## Crystals that contain rubidium screened by refractive index

Task: among 13 crystals that contain rubidium, find one whose refractive index is 1.828, within 0.010. The refractive index comes from PBE calculations in the unnamed code, done one at a time. The table below gives the band gap of every candidate, taken from earlier calculations.

| candidate | band gap (eV) |
|---|---|
| Rb2SnCl6 (Fm-3m) | 2.5 |
| RbKCl2 (P4/mmm) | 4.9 |
| RbZnF3 (cubic perovskite) | 3.7 |
| RbI (rock salt) | 3.8 |
| RbTlSnF6 (P3m1) | 4.9 |
| RbBr (rock salt) | 4.2 |
| RbF (rock salt) | 5.5 |
| Rb2SiF6 (Fm-3m) | 7.0 |
| Rb2Se (antifluorite) | 1.8 |
| Cs2Rb3KBr6 (Cmmm) | 4.0 |
| CsRb3K2Br6 (Cmmm) | 3.9 |
| Rb2ZrCl6 (Fm-3m) | 3.6 |
| Rb2PtF6 (P-3m1) | 2.6 |

Among crystals that contain rubidium, a larger band gap mostly goes with a lower refractive index, according to earlier results. The search uses this as a guide.

1. The first calculation, for RbF, gives 1.436.
2. The value lies below the target, so the next candidate needs a smaller band gap. Rb2SnCl6, with 2.5 eV, gives 1.650.
3. The result is below the target. A crystal with a smaller band gap is next, Rb2Se at 1.8 eV, and it gives 1.826.

That settles it: this is the crystal that was looked for.